# Search over biaxial strain in the (010) plane for a target density in Ta4WMo3N8 (C2/m)

Calculations with PBEsol in VASP 6.6.1 were run to find the biaxial strain in the (010) plane that brought the density of Ta4WMo3N8 (C2/m) to 13.021 g/cm³ within 0.020 g/cm³. Runs were possible only at 0, +0.75, +1.5 and +2.25 %.

The first run, at 0 %, gave 13.265 g/cm³. The last result was too high. The next setting, +0.75 %, was chosen on the side indicated by the fact that stretching a crystal usually lowers its density. It gave 13.148 g/cm³. By linear estimate from the two latest runs, the target lay near +1.56 %. The next run used +1.5 % and gave 13.033 g/cm³. This satisfied the target value, 13.021 g/cm³, within the tolerance. The search was stopped after three runs.